Which of these 9 crystals that contain titanium has a density of states near the Fermi level of 0.52 states/eV per atom, within 0.02 states/eV per atom? To find out, we calculate the density of states near the Fermi level candidate by candidate, with N12-SX in VASP. All structures had first been relaxed with r2SCAN, and the calculations were then done on those structures.

We already know the mean atomic mass of each crystal, and the table gives these values.

| candidate | structure | mean atomic mass (u) |
|---|---|---|
| MgZr2Ti | P4/mmm | 64 |
| TiWSiC | R3m | 68 |
| TiSi | Cmcm | 38 |
| TiMoC2 | R-3m | 42 |
| Ti2WSi6 | C222 | 50 |
| Zr2TiIn | P4/mmm | 86 |
| Zr2TiZn | P4/mmm | 74 |
| Zr2TiAl | P4/mmm | 64 |
| Ti2TaSi6 | C222 | 49 |

To choose among the candidates, we use a trend seen in earlier results for crystals that contain titanium: those with a higher mean atomic mass mostly show a higher density of states near the Fermi level.

The calculation for Zr2TiZn comes first and gives 0.77 states/eV per atom. That lies above the target, so we look for a lower mean atomic mass. The choice is MgZr2Ti, whose mean atomic mass is 64 u, and the result is 0.51 states/eV per atom. With this, the target of 0.52 states/eV per atom is met, and the search among the crystals ends.